**Which value of the pressure brings Hf2TeSe2S (P3m1) to the wanted lattice parameter a**

My goal was a lattice parameter a of 3.698 Å for Hf2TeSe2S (P3m1), within 0.002 Å, by adjusting the pressure. I did the calculations in GPAW at the PBE+D3(BJ) level. I can't choose the setting freely. The runs can be done at 0, 0.5, 1, 1.5 and 2 GPa and at no other values.

My first run, at 0 GPa, gave 3.710 Å. The last result was too high, and since pressure usually shortens the lattice parameters, 1 GPa was the sensible next setting. That run gave 3.688 Å. The last two runs, joined by a straight line, point to about 0.55 GPa. I went with 0.5 GPa, the closest I could do, which gave 3.699 Å. This is close enough to 3.698 Å, and the search ended with that run.